## Determination of the biaxial strain in the (001) plane that gives TaC (rock salt) the required Drude plasma energy

At which biaxial strain in the (001) plane does TaC (rock salt) attain a Drude plasma energy of 8.152 eV, within a tolerance of 0.010 eV? Calculations with PBEsol in the unnamed code are used to answer this. Calculations are available only at the following settings: -0.8, 0, +0.8 and +1.6 %.

At 0 %, the starting point, the calculation returns 8.310 eV. The target has been exceeded. A second point is needed to determine the direction, so a run at -0.8 % follows, giving 8.407 eV. A straight line through the last two runs reaches the target at about +1.30 %. The nearest available setting is +1.6 %, which gives 8.159 eV. As this lies within the tolerance, the search terminates here.